TiWN2 (R-3m): setting the lattice parameter a by pressure

At which pressure does the lattice parameter a of TiWN2 (R-3m) reach 2.963 Å, within 0.001 Å? Calculations with PBEsol in VASP answer this. Sampling is restricted to 0, 1.5, 3 and 6 GPa, with nothing in between.

Starting at 0 GPa yields 2.980 Å.

Next is 1.5 GPa, chosen because pressure usually shortens the lattice parameters and the value so far is too high. It gives 2.976 Å.

By a linear estimate, the target lies at about 6.4 GPa. Running at the nearest setting, 6 GPa, yields 2.963 Å.

This falls within the tolerance, so the search for 2.963 Å ends with three runs.